I want the pressure at which the lattice parameter c of PtSi (Pnma) reaches 5.8765 Å, within 0.0040 Å. I calculate it with PET-OMAD-S in UPET. I have no settings other than 0, 4, 8 and 12 GPa to work with.

At 0 GPa the result is 5.9119 Å. So far the result is too high. I know that pressure usually shortens the lattice parameters. That points to 8 GPa, and there I got 5.8447 Å. A linear estimate gives about 4.2 GPa. I take 4 GPa, the nearest setting, and get 5.8762 Å. This result is within the tolerance, so no further runs are needed.